### Density of NiSi2 (fluorite) as a function of biaxial strain in the (001) plane, and where it meets the target

The task was to find, by calculation with PBEsol in VASP 6.6.1, the biaxial strain in the (001) plane at which NiSi2 (fluorite) has a density of 4.917 g/cm³ within 0.004 g/cm³. Keep in mind that we can run it at -1.5, -0.75, 0, +0.75 and +1.5 %, and at no other setting.

Starting at 0 %, the result was 4.870 g/cm³. Up to now the value is too low. It is known that stretching a crystal usually lowers its density. Following that, the search moves on to -1.5 %, where the result is 4.915 g/cm³. That meets the target within the tolerance, so there was no need to go further. In all, the search used two runs.